### Finding a crystal with a chosen formation energy among crystals that contain molybdenum

Among 14 crystals that contain molybdenum, a crystal is sought whose formation energy is -0.334 eV/atom, within 0.030 eV/atom. Each candidate is calculated in turn with rVV10, using VASP.

The mean nearest-neighbour distance of every candidate is known from previous calculations and is tabulated as follows.

| candidate | structure | mean nearest-neighbour distance (Å) |
|---|---|---|
| Mo2SeS3 | P3m1 | 2.4608 |
| WMoTe4 | P-6m2 | 2.7722 |
| TaMoTe2S2 | P3m1 | 2.5908 |
| WMoTe3S | C2/m | 2.6018 |
| MoTeSe | P-3m1 | 2.6470 |
| VMoSe3S | P3m1 | 2.5049 |
| MoSiGe | I4mm | 2.6556 |
| ReMoTe2S2 | P3m1 | 2.5498 |
| Mo4Te7Se | P3m1 | 2.7400 |
| NbReMo2S8 | P-6m2 | 2.4504 |
| ReMoSe3S | P3m1 | 2.5288 |
| MoSe2 | R3m | 2.5740 |
| WMo3 | P2/m | 2.7588 |
| TaMoTe3S | P3m1 | 2.7073 |

Among crystals that contain molybdenum, a larger mean nearest-neighbour distance has in earlier results mostly gone with a higher formation energy. The search makes use of this. The calculation for WMoTe4, the first candidate, gives a formation energy of -0.068 eV/atom. Since the result is too high, MoTeSe is chosen next for its smaller mean nearest-neighbour distance of 2.6470 Å. The result is -0.351 eV/atom. With the target at -0.334 eV/atom, this result is close enough, and the search concludes with this crystal.